Screening of crystals that contain oxygen by band gap

Among 10 crystals that contain oxygen, a crystal with a band gap within 0.1 eV of 3.5 eV is sought. Each candidate is calculated in turn with vdW-DF-cx, using SIESTA. Earlier calculations give the formation energy for every candidate, as shown in the following table.

| candidate | formation energy (eV/atom) |
|---|---|
| ZrTiPb2O6 (P4mm) | -2.647 |
| GaInO3 (Cm) | -1.750 |
| Mg2Zn3O5 (I-4m2) | -2.153 |
| BaSnO3 (cubic perovskite) | -2.501 |
| ZrHfO4 (Cmmm) | -3.660 |
| MgZn2Hg3O6 (P3m1) | -1.177 |
| SnO (rock salt) | -1.066 |
| YScO3 (R32) | -3.792 |
| ZrHfTiSiO8 (Pmm2) | -3.235 |
| AlInO2 (P4/mmm) | -1.594 |

For crystals that contain oxygen, earlier results indicate that the band gap is mostly smaller where the formation energy is higher. The choice of candidates follows this.

A first calculation for YScO3 gives 4.4 eV. The result exceeds the target. The next candidate therefore has a higher formation energy: ZrHfTiSiO8 (-3.235 eV/atom), which gives 3.1 eV. A straight line through the last two results puts the target at a formation energy of about -3.406 eV/atom. Of the remaining candidates, ZrHfO4 comes nearest (-3.660 eV/atom) and gives 3.5 eV. With a result inside the tolerance, this is the crystal sought, found after three runs.